Which of 13 crystals that contain germanium has a band gap of 5.346 eV, within 0.200 eV? The band gap is calculated with r2SCAN+rVV10 in the unnamed code, one candidate at a time. Values of the mean nearest-neighbour distance for all candidates were available from earlier calculations and are collected below.

| candidate | structure | mean nearest-neighbour distance (Å) |
|---|---|---|
| In2Ge2O5 | P-3m1 | 2.2350 |
| Si3GeO8 | P3m1 | 1.6088 |
| Ga4GeTe7 | P-3m1 | 2.7725 |
| GeSiC2 | P-6m2 | 1.8184 |
| Si2GeC3 | P3m1 | 1.8097 |
| Al3Ni4Ge | Im-3m | 2.4780 |
| Ge3Sn5Te4 | Cm | 2.6744 |
| Ga2GeTe4 | R-3m | 2.7796 |
| Cu2GeSe2S | Cmc2_1 | 2.2912 |
| Ca2GeSnF8 | P4mm | 2.1554 |
| Pd3PtSi3Ge | Pm | 2.4341 |
| TiGe2O6 | C222 | 1.7388 |
| GeBiSbTe4 | R3m | 2.9925 |

The choice is guided by earlier results for crystals that contain germanium, in which a larger mean nearest-neighbour distance mostly coincides with a smaller band gap.

For the first candidate, Cu2GeSe2S, the band gap comes out as 0.336 eV. The value is too low, so we turn to Si3GeO8, whose mean nearest-neighbour distance is smaller at 1.6088 Å. Its result is 5.415 eV. This crystal meets the target of 5.346 eV within the tolerance, and the search stops.